We determine the biaxial strain in the (0001) plane for which the minimum direct gap of GaIn3O6 (R3) comes to 1.08 eV, within 0.02 eV, by a sequence of calculations with PBE in GPAW. At settings other than 0, +1, +2 and +3 %, no runs could be done.

At 0 %, the first calculation yields 1.19 eV. The first run was made at one end of the available range of settings, and its value was too high. Only settings on one side therefore remain, and the next run, at +2 %, gives 1.02 eV. By a linear estimate based on the last two runs, the target lies at about +1.3 %. The next run is therefore at +1 %, with the result 1.12 eV. The search ends without a setting that satisfies the tolerance. The results for +1 % and +2 %, which are neighbours in the available range, enclose the target of 1.08 eV. The closer one belongs to +1 % and equals 1.12 eV. The linear estimate for the target is +1.4 %.